Using r2SCAN+rVV10 in the unnamed code, we calculate the change in volume per atom of 9 hafnium-doped crystals that contain tellurium one by one until a value of 0.6 %, within 0.1 %, turns up. Earlier calculations give the following values of distance to the site's neighbours for the candidates:

| candidate | crystal structure | defect | mean distance to neighbours (Å) |
|---|---|---|---|
| Bi3SbTe6 | R3m | Hf-doped, cell of 40 atoms | 2.92 |
| MoTe2 | P6_3/mmc | Hf-doped, cell of 24 atoms | 2.83 |
| GeSb4Te6S | P-3m1 | Hf-doped, cell of 36 atoms | 2.91 |
| ZnTe | zinc blende | Hf-doped, cell of 32 atoms | 2.79 |
| Ge2Sb2Te5 | P-3m1 | Hf-doped, cell of 36 atoms | 2.90 |
| WMoTe3S | P3m1 | Hf-doped, cell of 24 atoms | 2.67 |
| CdTe | zinc blende | Hf-doped, cell of 32 atoms | 2.80 |
| Ge2BiSbTe5 | R3m | Hf-doped, cell of 36 atoms | 2.92 |
| GeSb2Te4 | R3m | Hf-doped, cell of 28 atoms | 2.91 |

Earlier results for hafnium-doped crystals that contain tellurium point to a trend. A larger distance to the site's neighbours mostly comes with a smaller change in volume per atom, so we pick candidates accordingly. We start with Hf-doped WMoTe3S. Its change in volume per atom comes out as 2.4 %. The last value is too high. A larger distance to the site's neighbours points to Hf-doped CdTe, at 2.80 Å, which gives 0.6 %. The value is within the tolerance, so the search ends with this crystal after two runs.